Suppose we want the mean nearest-neighbour distance of MoSnS4 (Cmmm) to be 2.3955 Å, give or take 0.0010 Å. What pressure is needed? Calculations with PBEsol, using VASP 6.6.1, will tell us. You cannot pick any setting you like, though. A run can be carried out at 0, 1, 2 and 3 GPa only.

Starting at 0 GPa, we obtain 2.4041 Å.

At the moment the value is too high. It helps to recall that pressure usually brings the atoms closer together. Following this, we choose 1 GPa, and the result is 2.3962 Å.

This is near enough to 2.3955 Å, so we stop after two runs.